Target: volume per atom of HfC (rock salt) equal to 11.6 Å³, tolerance 0.1 Å³. Variable: share of Hf replaced by Nb. Method: PBEsol. Program: Quantum ESPRESSO. Runs are available only at the following settings: 0, 25, 50, 75 and 100 %.

First run: setting 75 %, result 11.3 Å³. This is below the target. One run does not show in which direction to move, so a second run is made at 25 %. It gives 11.9 Å³. The last two results, joined by a straight line, put the target near 50 %. The run is made at 50 %, the closest available setting, and gives 11.6 Å³. The search is terminated: the tolerance is satisfied after three runs.